### Choosing the biaxial strain in the (0001) plane that gives MgZn5O6 (R3) its target in-plane stress

Problem: at which biaxial strain in the (0001) plane does the in-plane stress of MgZn5O6 (R3) reach 2.66 GPa, to within 0.30 GPa? This is answered by calculations with rigid-ion Morse in LAMMPS 22 Jul 2025. Only -2, -1, +1 and +2 % may be used as settings for the runs.

Run 1 at +1 %: 1.60 GPa.
The current result is too low. Given that more stretching needs more tensile stress, +2 % is the sensible next choice, and it yields 2.78 GPa.
This is within the tolerance of the target, so the search ends here.